Among 11 crystals that contain caesium, a crystal with a volume per atom of 34.0 Å³ ± 0.9 Å³ is sought. Candidates are calculated one by one with r2SCAN in VASP 6.6.1. The mean atomic mass of each candidate is already known:

```
candidate,mean atomic mass (u)
Cs2Sn2BrCl5 (I4/mmm),76.0
Cs2ZrI6 (Fm-3m),124.3
Cs2CdPbBrCl5 (Pmmm),84.3
CsBaH3 (cubic perovskite),54.7
Cs2Rb2Br2O (I4/mmm),87.5
Cs2PbCl6 (Fm-3m),76.2
CsKF2 (P4/mmm),52.5
Cs2CrF6 (Fm-3m),48.0
Cs2SiCl2F4 (I4/mmm),49.0
Cs4ZnAsP (R3m),100.4
CsLuSe2 (R-3m),116.5
```

The selection uses a trend seen in earlier results for crystals that contain caesium: a higher mean atomic mass mostly comes with a larger volume per atom.

Run 1: Cs2PbCl6, volume per atom 32.6 Å³.

This is too low, so a crystal with a higher mean atomic mass is next: Cs2CdPbBrCl5, with a mean atomic mass of 84.3 u. It gives 33.6 Å³.

This meets the target within the tolerance, and the search among the crystals ends here.